**Crystals of space group C2 that contain phosphorus: which one has the wanted minimum optical phonon frequency**

Among 9 crystals of space group C2 that contain phosphorus, one with a minimum optical phonon frequency of 70.85 cm⁻¹ is sought, within 2.00 cm⁻¹. The candidates are calculated one by one with MACE-MPA-0 in MACE 0.3.16. The following values of the bulk modulus were calculated earlier. There is one per candidate.

```
candidate,bulk modulus (GPa)
Mg2Ge2Sb3P,45.26
AlCuSb2P2,41.70
Cd2Ge2Sb3P,39.65
AuBiP2O7,60.24
ZnAl2P2I2,20.42
GaWP,167.54
TaNb3P4,207.41
Ga6AsP5,79.66
AlAgAs2P2,39.97
```

Candidates are chosen with one trend in mind. In earlier results for crystals of space group C2 that contain phosphorus, those with a higher bulk modulus mostly show a higher minimum optical phonon frequency.

The search starts with AlCuSb2P2. The result is 36.34 cm⁻¹.

The last result is too low. A higher bulk modulus should help, so Ga6AsP5 (79.66 GPa) is calculated. It gives 90.91 cm⁻¹.

From a straight line through the last two results, the bulk modulus should be about 65.71 GPa. AuBiP2O7, with 60.24 GPa, is the nearest one left. It gives 58.01 cm⁻¹.

The search ends here without a match. Based on the results so far and the rule that guided the search, the wanted crystal should have a bulk modulus between 60.24 GPa and 79.66 GPa. None of the untried candidates falls in that range. The closest result was that of AuBiP2O7, at 58.01 cm⁻¹.